At which strain along [001] under uniaxial stress does the mean nearest-neighbour distance of Cd3CoAgAu3 (P4mm) come to 2.8783 Å, within 0.0008 Å? We answer this with calculations using PET-OMat-S in UPET. Calculations were possible only at -2.4, -1.6, -0.8 and 0 %.

At -2.4 %, the first calculation gives 2.8677 Å. The value so far is too low. Since stretching a crystal usually moves its atoms apart, the next setting should lie on the side that corrects this, so we try -0.8 %, which gives 2.8779 Å. With this result inside the tolerance, we can stop the search.